At which biaxial strain in the (0001) plane does the mean nearest-neighbour distance of Al3Ga3AsP5 (P3m1) reach 2.3775 Å, within 0.0007 Å? This is determined by calculations with PET-OMat-S+D3(BJ) in UPET. No settings other than -0.5, 0, +0.5 and +1 % were considered in the calculations.

The value obtained in the first run, at 0 %, is 2.3703 Å. The next run used +0.5 %, which gave 2.3746 Å. This setting was chosen on the side indicated by physics, since stretching a crystal usually moves its atoms apart and the preceding value was too low. A straight line through the last two runs reaches the target at about +0.84 %. The nearest available setting is +1 %, which gives 2.3772 Å. This value lies within the tolerance, so the search was concluded after three runs.